We are given 11 crystals of four elements and need one with a maximum zone-centre phonon frequency without LO shift of 150.7 cm⁻¹, to within 20.0 cm⁻¹. Candidates are calculated one by one using PBE in the unnamed code. The volume per atom of each candidate is known from earlier calculations and is listed in the table below.

| candidate | structure | volume per atom (Å³) |
|---|---|---|
| Mg2Zn4Se5S | P3m1 | 24.1 |
| Cd2Hg3Te3Se2 | Cm | 33.9 |
| Ca4BiPO | I4mm | 24.8 |
| AlGaInAs3 | P3m1 | 25.5 |
| K4ZnSbAs | R3m | 40.7 |
| Ca3Al2GaSb | Imm2 | 27.0 |
| InBSbAs | R3m | 21.8 |
| SrCaHf2O6 | Amm2 | 14.3 |
| YGaIn2O6 | P-6m2 | 13.6 |
| K2NaGaAs2 | Ibam | 28.3 |
| YSc4AlN6 | C2/m | 11.6 |

Since earlier results for crystals of four elements show that a larger volume per atom mostly comes with a lower maximum zone-centre phonon frequency without LO shift, the volume per atom serves as a guide.

1. To start, we take YGaIn2O6, which gives 650.7 cm⁻¹.
2. Too high, then. Next is Cd2Hg3Te3Se2, whose volume per atom of 33.9 Å³ is larger, and it yields 162.7 cm⁻¹.

With this crystal the search ends after two runs.